**Finding the pressure that gives LiI (rock salt) the wanted heat capacity at 300 K**

To find the pressure that brings the heat capacity at 300 K of LiI (rock salt) to 24.4 J/(K·mol of atoms), within a tolerance of 0.1 J/(K·mol of atoms), a sequence of PBEsol calculations was run with Quantum ESPRESSO. In practice this question can only be addressed at 0, 1.5, 3 and 6 GPa, since these are the only settings at which runs are possible.

The search begins at 0 GPa, where the result is 26.0 J/(K·mol of atoms). A value that is too high at the very end of the range leaves only the settings on one side to be tried, and the search accordingly moved to 3 GPa, where the result was 24.4 J/(K·mol of atoms). This lies within the tolerance, and the search ended there.